Calculations with LDA in Quantum ESPRESSO 7.5, one candidate at a time, are used to find which of 8 crystals that contain lanthanum has a mean nearest-neighbour distance of 2.094 Å, within 0.020 Å. We already know the mean atomic mass of all candidates:

| candidate | structure | mean atomic mass (u) |
|---|---|---|
| LaPbS2 | P4/mmm | 102.56 |
| KLaTi2O6 | Fm-3m | 36.97 |
| RbLaF4 | R-3m | 50.06 |
| LaAlS3 | cubic perovskite | 52.41 |
| LaPd2AsP | I4mm | 91.53 |
| La5ScO9 | P3m1 | 58.90 |
| KLaSn2O6 | P4/mmm | 51.14 |
| LaNbPb2O6 | Pmm2 | 74.22 |

Earlier calculations on crystals that contain lanthanum show that the mean nearest-neighbour distance mostly increases with the mean atomic mass. This rule, which we apply only to crystals that contain lanthanum, guides the choice. Starting with KLaSn2O6, we find a mean nearest-neighbour distance of 2.164 Å. We are above the target, so we move to RbLaF4, with a lower mean atomic mass of 50.06 u. Its result is 2.398 Å. Here the guide fails, since RbLaF4 moved away from the target. The mean atomic mass is only part of the story, so we keep searching. Since the value is too high, we look for a lower mean atomic mass. KLaTi2O6, at 36.97 u, gives 2.085 Å. The result fits the target of 2.094 Å, so this is the crystal we wanted. In all, the search took three runs.